**Which of the crystals that contain cobalt has the maximum atomic spin moment I need**

Which of these 12 crystals that contain cobalt has a maximum atomic spin moment of 0.40 μB, within 0.07 μB? I calculated the maximum atomic spin moment with PBE in the unnamed plane-wave code, one candidate at a time.

From earlier calculations I have the density of states near the Fermi level for every candidate:

```
candidate      structure  DOS within 0.2 eV of the Fermi level (states/eV per atom)
Zr2CoNi2RuSi4       C222                                                       0.50
CrCoSi2             P2_1                                                       0.73
Co3Ni2Cu2           I4mm                                                       1.01
CoPtSi              P3m1                                                       0.63
Ti3Co3SiGe2          P-6                                                       0.80
Hf2Co3Pt3B2         P4mm                                                       0.57
VCo2Si           Heusler                                                       0.85
Al2Co6C           P4/mmm                                                       0.96
CoPt                R-3m                                                       1.09
Co3Mo           P6_3/mmc                                                       0.75
Co2Au             I4/mmm                                                       0.87
MnFeCo6            Fm-3m                                                       1.44
```

I chose the next candidate using a trend from earlier results for crystals that contain cobalt: where the density of states near the Fermi level is higher, the maximum atomic spin moment is mostly larger as well. The search starts at Hf2Co3Pt3B2, whose maximum atomic spin moment is 0.22 μB. To bring the value up I chose CrCoSi2, with a higher density of states near the Fermi level (0.73 states/eV per atom). It gives 0.44 μB. This crystal fits the target within the tolerance, and I stopped the search after two runs.